### How I found the biaxial strain in the (001) plane for a chosen volume per atom in Al2Cu (I4/mmm)

The question is at which biaxial strain in the (001) plane the volume per atom of Al2Cu (I4/mmm) reaches 14.63 Å³, within 0.03 Å³. I answered it with r2SCAN calculations in GPAW 26.7.0. The only settings I can do runs at are -1.2, 0, +1.2 and +2.4 %.

My first run was at +1.2 %, which gives 14.45 Å³.

The result so far is too low, and stretching a crystal usually gives it more volume. That points to +2.4 %, and the run there gave 14.64 Å³.

That is within the tolerance, so I stopped there.

I'd expect exactly 14.63 Å³ at around +2.34 %, interpolating between the runs.